## Matching a wanted minimum direct gap within crystals that contain tin

The goal is a crystal with a minimum direct gap of 2.21 eV. A deviation of up to 0.08 eV is accepted. There are 9 crystals that contain tin to choose from. We calculate them one by one with TASK in VASP 6.6.1. The geometries come from an earlier relaxation with HSE06.

The known mean atomic mass of the candidates is as follows.

| candidate | mean atomic mass (u) |
|---|---|
| SnO2 (rutile) | 50 |
| Sr2SnO4 (Cmce) | 51 |
| ZnAg2SnS4 (I-4) | 66 |
| Cd2SnO4 (Pbam) | 58 |
| SnO2 (Fd-3m) | 50 |
| Si3Sn3N8 (Pm) | 39 |
| SnO2 (Pa-3) | 50 |
| SnS2 (Fd-3m) | 61 |
| MgSnPbSe3 (P3m1) | 98 |

The choice follows a trend seen in earlier results for crystals that contain tin. Those with a higher mean atomic mass mostly have a smaller minimum direct gap. The first candidate is SnO2 (Fd-3m). Its minimum direct gap comes out at 3.62 eV. This lies above the target. We therefore try SnS2, whose mean atomic mass is higher, at 61 u. Its result is 2.18 eV. This meets the target of 2.21 eV, so the search ends here.